Which of 16 crystals of space group P3m1 has a density of 2.6 g/cm³, within 0.2 g/cm³? We calculate the density one candidate at a time with PBEsol in SIESTA.

The following table gives the known mean atomic mass of each candidate.

| candidate | mean atomic mass (u) |
|---|---|
| InCuSeS | 72.35 |
| AlIn5Sb4As2 | 103.16 |
| Mg6TeSeS4 | 40.05 |
| Mg6TeSe4S | 51.78 |
| MgSnPbS3 | 74.40 |
| AlSb2AsP2 | 67.90 |
| Sr4Li4AlSn3 | 63.45 |
| GaAlN2 | 31.18 |
| CdHgTeS | 118.16 |
| In2Pd2Bi | 130.29 |
| GeSn2C | 80.52 |
| SiC5 | 14.69 |
| GaAlP2 | 39.66 |
| Li3Ag5 | 70.02 |
| ZnCd3Te2Se2 | 101.97 |
| Al3Sb2N | 56.41 |

Past results for crystals of space group P3m1 point the way: a higher mean atomic mass has mostly come with a higher density, and the choice follows from that.

The first candidate is Sr4Li4AlSn3, and its density comes out as 3.8 g/cm³.

The value lies above the target, and Mg6TeSeS4, whose mean atomic mass of 40.05 u is lower, is tried next. The result is 2.6 g/cm³.

We have our answer: Mg6TeSeS4, with 2.6 g/cm³. That took two runs.